Finding the strain along [100] under uniaxial stress that gives W3MoC4 (Amm2) the wanted volume per atom

We need the strain along [100] under uniaxial stress that brings the volume per atom of W3MoC4 (Amm2) to 10.587 Å³, within 0.007 Å³. Runs are made with PBE in Quantum ESPRESSO. Runs are possible at 0, +0.75, +1.5 and +2.25 % only.

First run, at 0 %: 10.496 Å³. Current result: too low. From physics, stretching a crystal usually gives it more volume. So the search moves to +1.5 %. Result: 10.587 Å³. This falls within the tolerance, and the search is done.